Goal of this workflow: among 11 crystals of space group F-43m that contain tin, find one whose Fermi velocity is within 0.2 ×10⁵ m/s of 4.8 ×10⁵ m/s. The candidates are calculated one at a time in VASP 6.6.1 at the r2SCAN level. The geometries going into these calculations come from a prior relaxation with PBE. We already have the mean atomic mass of all candidates. Here it is:

\begin{tabular}{lr}
\hline
candidate & mean atomic mass (u) \\
\hline
NiAu2Sn & 142.84 \\
NiCu2Sn & 76.12 \\
CuAgAuSn & 121.77 \\
CuAgPdSn & 99.14 \\
AgAu2Sn & 155.13 \\
InAu2Sn & 156.87 \\
MnAlNiSn & 64.83 \\
Au2PdSn & 154.77 \\
MnAlCoSn & 64.89 \\
AgPd2Sn & 109.86 \\
CoCuAgSn & 87.26 \\
\hline
\end{tabular}

In earlier results for crystals of space group F-43m that contain tin, the Fermi velocity was mostly higher where the mean atomic mass was higher. We use that to pick the next candidate.

For CuAgPdSn, the first candidate, we get 10.7 ×10⁵ m/s. Too high, so we pick a candidate with a lower mean atomic mass. MnAlNiSn has 64.83 u and gives 4.9 ×10⁵ m/s. This is the crystal we were looking for, and the search ends here.